# Matching a wanted band gap within a set of crystals that contain magnesium

To find a crystal with a band gap of 2.4 eV, within 0.1 eV, among 13 crystals that contain magnesium, we calculate the band gap of the candidates one by one, with HSE06@PBE in GPAW 26.7.0. The structures used here were not relaxed with the same method. They had been relaxed earlier with PBEsol. Each candidate's mean atomic mass is known in advance. Here they are.

\begin{tabular}{lrr}
\hline
candidate & structure & mean atomic mass (u) \\
\hline
Mg2SO & P4/mmm & 24.2 \\
Mg4Ta2O9 & P-3 & 40.2 \\
MgGeN2 & R-3m & 31.2 \\
Mg2HfSnO6 & I4/m & 44.2 \\
MgCd5Te6 & P3m1 & 112.7 \\
MgZnHgTe3 & P3m1 & 112.2 \\
Mg7ZnCd2Te10 & Pm & 86.8 \\
Mg3ZnF8 & Immm & 24.2 \\
Mg3Se2S & P3m1 & 43.8 \\
MgCN2 & R-3m & 16.1 \\
Ca2MgZnI2N2 & Cmm2 & 56.5 \\
LiMgN & Pnma & 15.1 \\
Na2Mg2CS & P4mm & 23.1 \\
\hline
\end{tabular}

We are guided by earlier results for crystals that contain magnesium, in which those with a higher mean atomic mass mostly show a smaller band gap. Our first choice is MgCd5Te6. The result is 1.7 eV. The value falls short, so we go to MgZnHgTe3, whose mean atomic mass of 112.2 u is lower. We obtain 1.2 eV. The result for MgZnHgTe3 went against the rule of thumb, away from the target. This shows the mean atomic mass is not the whole story, and the search continues. Since the value is too low, we pick a candidate with a lower mean atomic mass. That is Mg7ZnCd2Te10, at 86.8 u, which yields 2.3 eV. The value for Mg7ZnCd2Te10, 2.3 eV, meets the target of 2.4 eV, and we needed three runs in total.